This memo sets out a search among 10 crystals that contain sulfur for a Fermi velocity of 4.385 ×10⁵ m/s within 0.100 ×10⁵ m/s, calculating one candidate at a time with BLYP in Quantum ESPRESSO. All structures were first relaxed at the PBEsol level. The following table gives the known mean atomic mass for every candidate.

```json
[
  {"candidate": "MnBiSeS", "structure": "P3m1", "mean atomic mass (u)": 93.7},
  {"candidate": "TiS", "structure": "wurtzite", "mean atomic mass (u)": 40.0},
  {"candidate": "LuS", "structure": "NiAs type", "mean atomic mass (u)": 103.5},
  {"candidate": "MnCrSeS", "structure": "P3m1", "mean atomic mass (u)": 54.5},
  {"candidate": "CuS", "structure": "P4_2/mmc", "mean atomic mass (u)": 47.8},
  {"candidate": "TiS", "structure": "NiAs type", "mean atomic mass (u)": 40.0},
  {"candidate": "TiS", "structure": "WC type", "mean atomic mass (u)": 40.0},
  {"candidate": "MnMoSeS", "structure": "P3m1", "mean atomic mass (u)": 65.5},
  {"candidate": "CdSiCS", "structure": "P3m1", "mean atomic mass (u)": 46.1},
  {"candidate": "MnWSeS", "structure": "P3m1", "mean atomic mass (u)": 87.5}
]
```

Earlier results for crystals that contain sulfur show that those with a higher mean atomic mass mostly have a higher Fermi velocity. This guides the choice of candidates.

We began with CdSiCS, which gives 2.837 ×10⁵ m/s.

The value falls short of the target. We therefore moved to MnMoSeS, whose mean atomic mass is higher at 65.5 u, and obtained 3.424 ×10⁵ m/s.

From the last two results, a linear estimate puts the target at a mean atomic mass of roughly 97.3 u. Among those left, MnBiSeS is nearest with 93.7 u. It yielded 3.867 ×10⁵ m/s.

Next comes LuS, chosen for its higher mean atomic mass of 103.5 u because the last result was too low, and it yields 4.449 ×10⁵ m/s.

This is the crystal sought, and the search ends after four runs.